A chosen formation energy sought among crystals that contain aluminium

The question was which of 12 crystals that contain aluminium has a formation energy of -0.59 eV/atom, within 0.10 eV/atom. The formation energy was calculated with PW91 in VASP 6.6.1, for one candidate at a time.

The table below gives the mean nearest-neighbour distance for each candidate, as obtained in earlier calculations.

```
candidate	mean nearest-neighbour distance (Å)
Al6CoNi2 (I4/mmm)	2.448
TiAl (Pnma)	2.733
SrAl2B2S7 (R32)	2.000
Al5CuWMo (P4/mmm)	2.672
AlCu2Ru (Heusler)	2.571
Al3InO6 (R3)	1.910
ScAlO3 (P4/mbm)	1.929
AlGaSbAs (P3m1)	2.549
NaAlPt3 (P6/mmm)	2.629
Cs2Al2SO3 (R-3m)	2.253
Al4NiRhRu2 (R-3m)	2.548
AlNi (Pnma)	2.463
```

In the search, use was made of earlier results for crystals that contain aluminium, which show that a higher formation energy is mostly found together with a larger mean nearest-neighbour distance.

1. The first candidate taken was ScAlO3, and its formation energy came out as -3.14 eV/atom.
2. Too low a result was obtained, and the next candidate, NaAlPt3, was picked for its larger mean nearest-neighbour distance of 2.629 Å. Its result is -0.61 eV/atom.

The target is met by NaAlPt3, which gave -0.61 eV/atom. The search took two runs.